At which pressure does the maximum atomic spin moment of CrAgTeSe (R3m) come to 2.898 μB, within 0.010 μB? Calculations with PBEsol in VASP answer this. Calculations can be carried out for 0, 2, 4 and 8 GPa only, and at no other setting.

Starting at 0 GPa, the calculation gives 3.093 μB. The first run used an end setting of the range and the result was too high. Only settings on one side remain. The next run uses 2 GPa, which gives 3.068 μB.

The result moved toward the target but did not reach it, so the search continues to 4 GPa, which gives 2.904 μB. The target of 2.898 μB is met within tolerance, and the search stops here.

The table below lists every run described above, in order of execution.

```
pressure (GPa)  max. spin moment of an atom (μB)
0                                          3.093
2                                          3.068
4                                          2.904
```